Target: a mean nearest-neighbour distance of 1.963 Å for AlInO3 (cubic perovskite), within 0.001 Å, to be reached by adjusting the pressure. Runs use LDA in the unnamed plane-wave code. The settings open to us are limited to 0, 2, 4, 6 and 8 GPa.

Starting at 0 GPa: 1.970 Å.

Pressure usually brings the atoms closer together. With the current value too high, that points to 4 GPa, which gives 1.958 Å.

A linear estimate from the last two runs points to about 2.3 GPa. The closest available setting, 2 GPa, gives 1.964 Å.

The search ends with this run, as the result lies within the tolerance.